Runs with WC in SIESTA are used to locate the pressure at which the density of MoSnO4F2 (Pmmm) equals 4.26 g/cm³, within 0.01 g/cm³. Settings that can be run are limited to 0, 2, 4 and 6 GPa.

Initial setting 6 GPa. Result: 4.43 g/cm³. Current value: too high. Since pressure raises the density, the next setting is 2 GPa. Result: 4.31 g/cm³.

A straight line through the last two runs reaches the target at about 0.3 GPa. Nearest available setting 0 GPa: 4.25 g/cm³. The target was 4.26 g/cm³, and this result is within tolerance. Done.